Among 11 zirconium vacancies, the task is to find one with a defect formation energy of 4.452 eV, within 0.500 eV. Candidates were run with PBEsol in Quantum ESPRESSO, one by one.

Previous calculations already provide the outward shift of the neighbours for all candidates. They are collected in the table.

| candidate | crystal structure | defect | mean outward shift of neighbours (Å) |
|---|---|---|---|
| ZrSi2 | Cmcm | Zr vacancy, cell of 29 atoms | -0.13 |
| Zr2HfTiO8 | Pm | Zr vacancy (site 1 of 2), cell of 23 atoms | 0.23 |
| ZrN | rock salt | Zr vacancy, cell of 53 atoms | 0.08 |
| ZrO2 | P2_1/c | Zr vacancy, cell of 23 atoms | 0.22 |
| Zr2Al4C5 | R-3m | Zr vacancy, cell of 32 atoms | 0.12 |
| ZrHfTe2Se2 | P2/m | Zr vacancy, cell of 23 atoms | 0.04 |
| Sc3ZrN4 | Pm-3m | Zr vacancy, cell of 31 atoms | 0.12 |
| Zr | hcp | Zr vacancy, cell of 35 atoms | -0.02 |
| ZrC | rock salt | Zr vacancy, cell of 53 atoms | 0.10 |
| Zr3Ti2Si3 | P6_3/mcm | Zr vacancy, cell of 31 atoms | -0.01 |
| ZrHfC2 | R-3m | Zr vacancy, cell of 27 atoms | 0.10 |

Earlier results for zirconium vacancies show that those with a larger outward shift of the neighbours mostly have a higher defect formation energy. This guides the choice of the next candidate.

First in line is the Zr vacancy in ZrC. Its defect formation energy is 9.665 eV.

That is too high, so a crystal with a smaller outward shift of the neighbours comes next: the Zr vacancy in Zr3Ti2Si3, with an outward shift of the neighbours of -0.01 Å. It gives 4.132 eV.

This crystal is the one we were looking for, so the search stops here.